**A crystal with a set maximum zone-centre phonon frequency without LO shift, chosen from crystals of space group C2**

The task is to find, among 14 crystals of space group C2, a crystal whose maximum zone-centre phonon frequency without LO shift lies within 20 cm⁻¹ of 616 cm⁻¹. Candidates are calculated one after the other with PET-OMat-S in UPET.

The mean atomic mass of each candidate is already known and is listed below.

| candidate | mean atomic mass (u) |
|---|---|
| TaCrP8 | 48.1 |
| HfTiSi2Ge2 | 71.3 |
| Cu3PSe2S2 | 55.5 |
| TiMoSi3Ge | 50.1 |
| MgAl2Se2S2 | 42.9 |
| Al2GaIn5S8 | 59.6 |
| Co6AsP | 57.4 |
| Ge4Se5S3 | 65.1 |
| W2MoSi4Ge2 | 80.1 |
| K6HS2Cl | 33.5 |
| V4Pd5Pt3 | 110.1 |
| NbNiSi2Ge2 | 58.8 |
| InAu10Bi | 191.1 |
| TaAlAs | 94.3 |

Since earlier results for crystals of space group C2 show that those with a higher mean atomic mass mostly have a lower maximum zone-centre phonon frequency without LO shift, the mean atomic mass of each candidate offered a guide to where its maximum zone-centre phonon frequency without LO shift would lie. InAu10Bi is calculated first. Its maximum zone-centre phonon frequency without LO shift is 134 cm⁻¹. The result lies below the target. The next candidate therefore has a lower mean atomic mass: NbNiSi2Ge2, at 58.8 u, which gives 341 cm⁻¹. With the value too low, a candidate with a lower mean atomic mass follows. K6HS2Cl, whose mean atomic mass is 33.5 u, gives 664 cm⁻¹. The last two results, joined by a straight line, point to a mean atomic mass of about 37.3 u. Running MgAl2Se2S2 (42.9 u), the nearest remaining, gives 420 cm⁻¹. For reference, the mean atomic mass sought lies in the interval from 33.5 u to 42.9 u, as follows from the results so far and the rule used to choose candidates. The untried candidates all lie outside this interval. The search therefore closes without a match, and the closest computed value is 664 cm⁻¹, for K6HS2Cl.